### Which value of the strain along [100] under uniaxial stress gives MnFeCo2 (P4mm) the wanted Fermi velocity

This section finds the strain along [100] under uniaxial stress that gives MnFeCo2 (P4mm) a Fermi velocity of 3.21 ×10⁵ m/s, within 0.01 ×10⁵ m/s. All runs used r2SCAN as implemented in VASP. All structures were first relaxed with PBEsol. Only -1, -0.5, 0, +0.5 and +1 % are available as settings for the runs.

Starting at 0 %, we obtain 3.26 ×10⁵ m/s. The value is too high, and one run does not show which way to go. A run at +1 % gives 3.40 ×10⁵ m/s. From a straight line through the last two results, the target lies at about -0.36 %. At -0.5 %, the closest setting, the value is 3.21 ×10⁵ m/s. This is within the tolerance, and the search ends.